At what pressure would the lattice parameter a of CoSi2 (fluorite) reach 5.245 Å, within 0.003 Å? Calculations with PBEsol in the unnamed code were used to find out. Only a fixed set of settings was available for the simulations: 0, 2, 4 and 8 GPa.

A first calculation at 0 GPa yielded 5.312 Å. With the current value too high, the search drew on a basic fact: pressure usually shortens the lattice parameters. Following it, the next run was made at 4 GPa and gave 5.278 Å. The last two runs, joined by a straight line, pointed to roughly 7.9 GPa. At 8 GPa, the closest setting on offer, the result was 5.246 Å. With that, the target of 5.245 Å was met, and the search stopped.